Using PBEsol in VASP, the biaxial strain in the (001) plane was adjusted from run to run to bring the extinction coefficient at 589 nm of PbO2 (rutile) to 0.64, within 0.01. The available settings are limited to 0, +1, +2 and +3 %.

A first calculation at +1 % returns 0.67. The value is above the target. With only one point the direction is unclear, so 0 % is tried next, giving 0.64. As this is close enough to the target of 0.64, no further runs were needed.